### Determination of the strain along [110] under uniaxial stress at which SiO2 (P4_12_12) attains a given band gap

At what strain along [110] under uniaxial stress does the band gap of SiO2 (P4_12_12) come to 5.482 eV? A result within 0.004 eV is accepted, and each run is made with PBE in VASP. The settings at which a calculation may be performed are restricted to -2, -1, 0, +1 and +2 %.

A starting value of 5.456 eV is obtained at +2 %. The first run is made at an extreme setting and yields a value that is too low. The remaining settings all lie on one side of it, so 0 % is chosen next. The result is 5.505 eV. The linear estimate from the last two runs is about +0.9 %. Since +1 % is the nearest available setting, it is chosen, and it gives 5.482 eV. Since this lies within the tolerance, no further run is needed.

A summary of all runs is given in the following table, arranged in the order in which they were made.

| strain (%) | band gap (eV) |
|---|---|
| 2 | 5.456 |
| 0 | 5.505 |
| 1 | 5.482 |